The aim was a density of states near the Fermi level of 0.211 states/eV per atom for HfC (rock salt), with a tolerance of 0.010 states/eV per atom, reached by varying the share of Hf replaced by Nb. All runs were done in Quantum ESPRESSO 7.5 at the PBEsol level. Runs were available for 0, 25, 75 and 100 %, and only for these.

At 0 %, the starting point, the result was 0.145 states/eV per atom. Next came 75 %, which gave 0.333 states/eV per atom. It was chosen because the first run, made at an extreme setting, had given a value that was too low, leaving settings on one side only. A linear estimate from the last two runs put the target at about 26 %. The run was made at 25 %, the closest setting available, and gave 0.214 states/eV per atom. This result, 0.214 states/eV per atom at 25 %, met the target, and the search stopped after three runs.